# Adjustment of pressure to reach a chosen minimum direct gap for Al2SbP (R3m)

The question addressed here is at which pressure the minimum direct gap of Al2SbP (R3m) equals 1.19 eV to within 0.01 eV. Calculations with HSE06 in VASP are used to answer it. The crystal structures had been relaxed beforehand with PBEsol. The available runs are restricted to the settings 0, 2, 4 and 8 GPa.

The initial run is made at 8 GPa and gives 1.36 eV.

Because the initial run was made at the extreme setting and its value was too high, the search could continue in one direction only. At 4 GPa the value is 1.26 eV.

A straight line through the last two runs reaches the target at about 1.2 GPa. The nearest available setting is 2 GPa, which gives 1.19 eV.

This lies within the tolerance, and the search is complete after three runs.